The target is a mean nearest-neighbour distance of 2.4964 Å for Si (I4_1/amd), within 0.0020 Å. I varied the strain along [110] under uniaxial stress and calculated each setting with PBE in CP2K. The settings available to me are 0, +1.5, +3 and +4.5 %, and nothing in between.

The first run, at 0 %, gives 2.4797 Å. Right now the value is too low. Since stretching a crystal usually moves its atoms apart, I moved to +1.5 %. The value there is 2.4963 Å. This one is within the tolerance. The search is finished.